The question is which pressure gives Si2N2O (Cmc2_1) a density of 2.91 g/cm³, allowing 0.03 g/cm³. It is settled by PET-MAD-S 1.6 calculations in UPET 0.3.1. Runs exist for 0, 5, 10 and 20 GPa only.

A first calculation at 0 GPa returns 2.80 g/cm³.

The value so far is too low. Since pressure raises the density, the next setting is 5 GPa, on the side this points to. It gives 2.92 g/cm³. Here the result is close enough to 2.91 g/cm³ to fall within the tolerance, which ends the search.